Which biaxial strain in its plane gives TaWTe4 (single layer) the wanted work function

This entry searches for the biaxial strain in its plane at which TaWTe4 (single layer) has a work function of 4.92 eV, within 0.01 eV. All runs use PBEsol in CP2K 2026.2. Runs are available only at -1.5, 0, +1.5 and +3 %.

Run 1 at 0 % gives 4.86 eV. The value is below the target. With one run the direction is not known, so the second run is at −1.5 %. Result: 4.81 eV. A linear estimate from the last two runs puts the target at about +1.8 %. The next run is at +1.5 %, the nearest setting. Result: 4.88 eV. By a straight line through the last two results, the target lies near +3.2 %. So the next run is at +3 %. It gives 4.92 eV. That is close enough to 4.92 eV. Search done after four runs.